Task: among 11 crystals of space group Cm, find one with a band gap of 1.80 eV (tolerance 0.08 eV). Method: r2SCAN, in VASP 6.6.1, one candidate per run. All structures were first relaxed with PBEsol. Candidates and their known mean atomic mass:

| candidate | mean atomic mass (u) |
|---|---|
| Mg2ZnCdTe4 | 92.10 |
| Bi2Sb2P3Br3 | 99.41 |
| FeCoPd4 | 90.08 |
| Sc4Al3N7 | 25.63 |
| HfGe3O8 | 43.70 |
| Ga3SbTe3Se3 | 95.06 |
| MgZn2Cd2O5 | 45.99 |
| Al3As2P | 43.63 |
| YAl2InN4 | 39.21 |
| NbSb3O10 | 44.16 |
| Ga3InAsN3 | 55.12 |

The choice is guided by earlier results for crystals of space group Cm, in which those with a higher mean atomic mass mostly have a smaller band gap. Starting with FeCoPd4, the band gap comes out as 0.00 eV. Below the target, so the choice moves to a lower mean atomic mass. YAl2InN4 (39.21 u) gives 1.95 eV. Linear estimate from the last two results: mean atomic mass about 43.12 u. Closest remaining candidate: Al3As2P, at 43.63 u. Result: 1.77 eV. The result matches the target 1.80 eV, so this is the crystal looked for. The search stops after three runs.